### The share of Si replaced by C at which Si2Ge3 (Cm) attains a specified volume per atom

The volume per atom of Si2Ge3 (Cm) is to be brought to 18.912 Å³, within 0.400 Å³, by adjusting the share of Si replaced by C. All runs use LDA in GPAW. Only the settings 0, 25, 50, 75 and 100 % are accessible to the calculations.

The run at 50 % returns 16.961 Å³. Being too low, the result calls for a second run to establish the direction. At 100 %, the value is 13.441 Å³. From the last two runs, a linear estimate puts the target at approximately 22 %. The nearest setting that can be used is 25 %, which gives 19.054 Å³. With this result inside the tolerance, the search stops.